Our goal is an ionisation energy of 7.2 eV, within 0.1 eV, among 9 films that contain arsenic. We compute the ionisation energy of one candidate after another with PBE in VASP 6.6.1.

From earlier calculations, each candidate has the following band gap:

```
candidate           crystal structure    film  band gap (eV)
NaAlAsI(110)                     Fmmm  14.7 Å          0.590
Ga2In3As5(100)                  I-4m2   6.4 Å          0.367
GaIn2SbAs2(11-20)                P3m1   8.8 Å          0.769
AlTlAsP(010)                       Pm  14.6 Å          0.707
Ga5Sb3As2(11-20)                  R3m   4.3 Å          1.106
Al4Sb2AsP(11-20)                  R3m   4.2 Å          1.726
In3Sb2As(100)                    Imm2   9.2 Å          0.726
Al3In2Sb4As(11-20)                R3m   4.4 Å          1.383
Cd2As2O7(110)                    C2/m  16.7 Å          1.756
```

The choice follows a trend seen in earlier results for films that contain arsenic. Those with a larger band gap mostly have a higher ionisation energy. First we calculate NaAlAsI(110), which gives an ionisation energy of 4.3 eV. The value is too low. Next comes Cd2As2O7(110), whose band gap of 1.756 eV is larger, and it gives 7.3 eV. This crystal meets the requirement, and we end the search.